Search over share of Cl replaced by Br for a target longitudinal speed of sound in LiCl (rock salt)

For LiCl (rock salt), we look for the share of Cl replaced by Br that gives a longitudinal speed of sound of 4.9 km/s within 0.1 km/s, using PBEsol calculations in VASP. Runs are possible only at 0, 25, 50, 75 and 100 %, and the search therefore stays within this set.

The first run, at 100 %, gives 3.9 km/s. The first run uses the outermost setting and returns a value that is too low, so every remaining candidate lies on one side of it. The next run uses 50 % and gives 4.5 km/s. A straight line through the two latest runs points to about 17 %. The closest available setting, 25 %, returns 4.9 km/s. With this result inside the tolerance around the target of 4.9 km/s, the search concludes after three runs.